Which of 14 crystals of space group P-6m2 has a transverse speed of sound of 2.70 km/s, within 0.09 km/s? To answer this, we calculate the transverse speed of sound with SevenNet-0 in SevenNet 0.13.0, one candidate at a time. We start from the mean atomic mass, which is known for all candidates. It is listed here:

| candidate | mean atomic mass (u) |
|---|---|
| VW2N3 | 76.8 |
| VCr2N3 | 32.8 |
| Ta3Nb2N5 | 79.9 |
| Zr4AlPb | 99.8 |
| NbAlMoC | 57.0 |
| Sc2AlInO6 | 32.8 |
| VMo2N3 | 47.5 |
| ZrHfN2 | 74.4 |
| Zr3MoN4 | 53.2 |
| Co4NiGe | 61.2 |
| Ta2W3C5 | 97.3 |
| TaNbC2 | 74.5 |
| ZrVN2 | 42.5 |
| Zn5Co3Ru2 | 70.6 |

For crystals of space group P-6m2, a higher mean atomic mass has mostly gone together with a lower transverse speed of sound in earlier results. We use this to decide which candidate to try. We begin with Zr3MoN4. Its transverse speed of sound comes out as 3.22 km/s. This is too high, so a crystal with a higher mean atomic mass comes next: Co4NiGe, with 61.2 u. It gives 2.44 km/s. A linear estimate from the two most recent results suggests a mean atomic mass of roughly 58.5 u. The closest candidate left is NbAlMoC, at 57.0 u, which yields 2.75 km/s. With this result the search ends: this crystal is the one that was looked for.